**Identifying a crystal with a set volume per atom among crystals that contain sodium**

Among 13 crystals that contain sodium, we search for one with a volume per atom of 15.766 Å³ within 0.800 Å³. Candidates are computed one by one using PBE+D4 in CP2K 2026.2. Known values of mean atomic mass for all candidates are given in the following table.

| candidate | structure | mean atomic mass (u) |
|---|---|---|
| K2NaGaP2 | Ibam | 38.8 |
| Na5In3O4 | I4/mmm | 43.6 |
| RbNaF2 | R-3m | 36.6 |
| NaAg4Cl5 | C2/m | 63.2 |
| NaAlCuS3 | Imm2 | 34.9 |
| CsNaF2 | R-3m | 48.5 |
| Rb2NaBiF6 | P4/mmm | 51.7 |
| RbNaBr2 | P4/mmm | 67.1 |
| NaBiTeO | P4/nmm | 93.9 |
| Rb3NaBr4 | Pm-3m | 74.9 |
| NaGaCuS3 | Imm2 | 42.1 |
| NaAgO | I4/mmm | 49.0 |
| KNaF2 | R-3m | 25.0 |

Guided by earlier results for crystals that contain sodium, in which a higher mean atomic mass mostly accompanies a larger volume per atom, the search picks candidates accordingly. For NaGaCuS3, the first candidate, the calculated volume per atom is 18.091 Å³. Next is RbNaF2, whose mean atomic mass of 36.6 u is lower. Its result is 17.889 Å³. A lower mean atomic mass is needed, and NaAlCuS3 (34.9 u) is calculated next, returning 17.674 Å³. Since the value is too high, KNaF2 is tried next, having a lower mean atomic mass of 25.0 u. It yields 16.120 Å³. Since this agrees with the target of 15.766 Å³, the search ends with this crystal.